We want to know at which biaxial strain in the (010) plane the mean nearest-neighbour distance of Cs2Pb2Br5Cl (Fmm2) reaches 3.029 Å, within 0.001 Å. We answer this with PBEsol calculations in VASP. Runs are available at -2.4, -1.6, -0.8 and 0 % and at no other settings.

A first calculation at 0 % returns 3.038 Å.

The value obtained so far is too high. Since stretching a crystal usually moves its atoms apart, the next run uses -0.8 %, which gives 3.030 Å.

The result is close enough to the target of 3.029 Å, and no further runs are needed.